We want the biaxial strain in the (010) plane at which HfNbCo4Si4 (Cmmm) has a density of states near the Fermi level of 0.566 states/eV per atom, give or take 0.009 states/eV per atom. To find it we run LDA calculations with SIESTA 5.4.2. What we have to work with is a fixed set of settings, namely 0, +0.8, +1.6 and +2.4 %.

Our opening run at 0 % yields 0.472 states/eV per atom. An extreme setting was tried first, and its value is too low. The search therefore moves to the remaining side, starting with +1.6 %, which yields 0.549 states/eV per atom.

The last step helped but fell short, so the next run is at +2.4 %, further along. It gives 0.593 states/eV per atom. Here the search ends without a setting that works. The target of 0.566 states/eV per atom lies between the results for +1.6 % and +2.4 %, which are neighbours among the available settings, but neither result is within the tolerance. The closer of the two is +1.6 %, with 0.549 states/eV per atom, and a straight line between the two results would reach the target at about +1.91 %.

Below, the runs we just went through are gathered into a single table, kept in the order they were done.

\begin{tabular}{lr}
\hline
strain (\%) & DOS within 0.2 eV of the Fermi level (states/eV per atom) \\
\hline
0 & 0.472 \\
1.6 & 0.549 \\
2.4 & 0.593 \\
\hline
\end{tabular}